Matching a required entropy at 298 K within crystals of three elements

We search 10 crystals of three elements for an entropy at 298 K of 13.20 J/(K·mol of atoms) within 0.60 J/(K·mol of atoms), running PET-OMAD-S in UPET 0.3.1 on one candidate after another. Earlier calculations give the mean nearest-neighbour distance of each candidate, as listed below.

```json
[
  {"candidate": "AlBAs2 (P-4m2)", "mean nearest-neighbour distance (Å)": 2.2163},
  {"candidate": "Al2SbAs (R3m)", "mean nearest-neighbour distance (Å)": 2.5171},
  {"candidate": "ZrAlCu2 (Heusler)", "mean nearest-neighbour distance (Å)": 2.6715},
  {"candidate": "In3Sb2P (Imm2)", "mean nearest-neighbour distance (Å)": 2.6422},
  {"candidate": "ZrPdSi (Pnma)", "mean nearest-neighbour distance (Å)": 2.5600},
  {"candidate": "Sc2AlIn5 (I4/mmm)", "mean nearest-neighbour distance (Å)": 3.0995},
  {"candidate": "Ga3SbP2 (P3m1)", "mean nearest-neighbour distance (Å)": 2.3947},
  {"candidate": "KNa7Se4 (P-43m)", "mean nearest-neighbour distance (Å)": 2.9563},
  {"candidate": "Cd3HgS4 (P-43m)", "mean nearest-neighbour distance (Å)": 2.5257},
  {"candidate": "LiCoO2 (R-3m)", "mean nearest-neighbour distance (Å)": 1.9503}
]
```

For crystals of three elements, earlier results link a larger mean nearest-neighbour distance to a higher entropy at 298 K in most cases, and the search follows this trend. Starting with ZrAlCu2, we obtain 34.00 J/(K·mol of atoms). Above target. Next comes LiCoO2, with a smaller mean nearest-neighbour distance (1.9503 Å), and the result is 13.27 J/(K·mol of atoms). This crystal satisfies the target of 13.20 J/(K·mol of atoms) within the tolerance, and the search closes after two runs.